### Candidate search for a specified band gap among crystals of two elements

Calculations with SCAN in GPAW were run on one candidate at a time to find which of 10 crystals of two elements had a band gap of 1.4 eV, within 0.1 eV. These calculations started from structures that had already been relaxed with r2SCAN+D3(BJ). For each candidate, the mean atomic mass was known beforehand:

| candidate | structure | mean atomic mass (u) |
|---|---|---|
| SiBr3 | C2/m | 66.95 |
| GaSe | P6_3mc | 74.35 |
| SnI4 | P-43m | 125.26 |
| GaTe | C2/m | 98.66 |
| InTe | P-6m2 | 121.21 |
| BiI | P6_3/mmc | 167.94 |
| ZrSe2 | fluorite | 83.06 |
| SnO2 | CdI2 type | 50.24 |
| TaS2 | CdI2 type | 81.69 |
| ZrSe2 | CdI2 type | 83.06 |

The choice was guided by earlier results for crystals of two elements: in most of them, a higher mean atomic mass came with a smaller band gap. For the first candidate, TaS2, the calculated band gap was 0.0 eV. Since the last result fell short of the target, SnO2 was tried next, as its mean atomic mass of 50.24 u was lower. It gave 2.6 eV. The last two results, joined by a straight line, suggested a mean atomic mass of about 64.76 u. The next run was therefore for SiBr3, at 66.95 u, and gave 4.5 eV. SiBr3 went against the expected trend, moving the result away from the target. Since mean atomic mass did not account for this alone, the search continued. Since the last result exceeded the target, GaSe was tried next, as its mean atomic mass of 74.35 u was higher. It gave 1.4 eV. With a result within the tolerance around the target of 1.4 eV, this crystal was taken as the match after four runs.